Using GPAW with PBEsol, runs at several values of the biaxial strain in the (001) plane are made until the volume per atom of Li2InPb (Heusler) is within 0.02 Å³ of 20.59 Å³. Runs are available only at the following settings: 0, +1, +2 and +3 %.

At 0 %, the starting point, the result is 20.13 Å³. Going to +1 % is the natural next step, because the value is too low and stretching a crystal usually gives it more volume. The run at +1 % gives 20.30 Å³. From a straight line through the two latest results, the target should be reached at roughly +2.7 %. At +3 %, the nearest setting available, the result is 20.59 Å³. This is close enough to 20.59 Å³, so no further runs are needed.